Finding the share of Sb replaced by Bi that gives In4SbAsP2 (P1) the wanted lattice parameter a

This entry tracks the search for the share of Sb replaced by Bi that brings the lattice parameter a of In4SbAsP2 (P1) to 4.310 Å, within 0.001 Å, using PBEsol calculations in VASP. Runs exist for 0, 33.3, 66.7 and 100 % and for no other settings.

We start at 33.3 %, which gives 4.303 Å. This is too low. A single run can't tell us which way to move, so the next run is at 66.7 %, giving 4.310 Å. This lands within the tolerance around the target of 4.310 Å, so no further runs are needed.